For Nb (bcc), which share of Nb replaced by W gives a bulk modulus of 246.1 GPa, within 20.0 GPa? I find out by running MACE-MPA-0 calculations in MACE. Runs are available at 12.5, 62.5, 75 and 100 % and at no other setting.

Starting at 12.5 %, I obtain 192.2 GPa.

My first run already used a setting at one end of the range, and its value came out too low. That leaves only settings on one side, so I try 75 % next. It gives 329.1 GPa.

12.5 % and 75 % enclose the target, so 62.5 % comes next. It gives 302.5 GPa.

Neither 12.5 % nor 62.5 % gives a result within the tolerance, although they are neighbours and 246.1 GPa lies between their results. There is no setting in between to try. The closest is 12.5 %, at 192.2 GPa, and a straight line between the two results suggests about 37 %.